Finding the pressure at which H4SeCN2 (Pmc2_1) reaches a given density

In this exercise we look for the pressure at which H4SeCN2 (Pmc2_1) has a density of 2.460 g/cm³, within 0.020 g/cm³. The calculations are done with HSE06+D3 in VASP. Only the settings 0, 1, 2 and 3 GPa are open to calculation, so the search proceeds over this list alone.

At 0 GPa, the starting point, the result is 2.123 g/cm³.

At this stage the value is too low. It is known that pressure raises the density, and so the setting 2 GPa should bring the value closer to the target. The run gives 2.465 g/cm³. The result is within the tolerance of the target, so we stop here, having made two runs.